Finding the biaxial strain in the (0001) plane at which NbCrW2N4 (P3m1) reaches a wanted mean nearest-neighbour distance

Question: for which biaxial strain in the (0001) plane is the mean nearest-neighbour distance of NbCrW2N4 (P3m1) equal to 2.1447 Å, within 0.0020 Å? I settle it with calculations at the PET-OMat-S level in UPET 0.3.1. Runs are only possible at -2, -1, 0, +1 and +2 %.

A first run at +2 % yields 2.1643 Å. +1 % is the next setting I try, because the value is too high and stretching a crystal usually moves its atoms apart. It yields 2.1569 Å. I draw a straight line through the last two results. It meets the target near −0.6 %, so I run at −1 %, the closest setting, and get 2.1418 Å. Between −1 % and +1 % the result passes the target, so my next run is at 0 %. It yields 2.1494 Å. Between the neighbouring settings −1 % and 0 % the result passes the target of 2.1447 Å, but neither comes close enough. The nearest is −1 % at 2.1418 Å. Interpolating linearly, I estimate the target would be reached at about −0.6 %.